Screening crystals that contain tantalum for a target density of states near the Fermi level

The search looks among 11 crystals that contain tantalum for one with a density of states near the Fermi level of 0.6 states/eV per atom, to within 0.1 states/eV per atom. Candidates are calculated one after the other with PBEsol in FLEUR. The calculations start from structures that had already been relaxed with r2SCAN. For each candidate, the mean atomic mass is already known:

| candidate | structure | mean atomic mass (u) |
|---|---|---|
| TaNbW | Amm2 | 152.57 |
| Ta2NbN3 | P-62m | 82.80 |
| ZrTaNbSi6 | P2 | 59.29 |
| TaNi6W | P-6m2 | 89.62 |
| TaCu2 | P6/mmm | 102.68 |
| Ta3Nb3Zn4 | Amm2 | 108.31 |
| Ta3NbC4 | Cmmm | 85.47 |
| TiTaSi2Ge2 | C2 | 71.71 |
| TaNbB2 | P4/mmm | 73.87 |
| Ta2I | C2/m | 162.93 |
| Ta3Sn | Pm-3n | 165.39 |

Among crystals that contain tantalum, a higher mean atomic mass has mostly gone with a higher density of states near the Fermi level in earlier results, and the search uses this as a guide. Starting with TaNbB2, the density of states near the Fermi level comes out at 0.2 states/eV per atom. Since the value is too low, the search turns to a higher mean atomic mass, choosing Ta3Nb3Zn4 (108.31 u). It gives 0.9 states/eV per atom. A linear estimate places the target at a mean atomic mass of about 93.55 u. The nearest candidate still available is TaNi6W, with 89.62 u, and its result is 0.6 states/eV per atom. This crystal is the one that was looked for, so the search ends after three runs.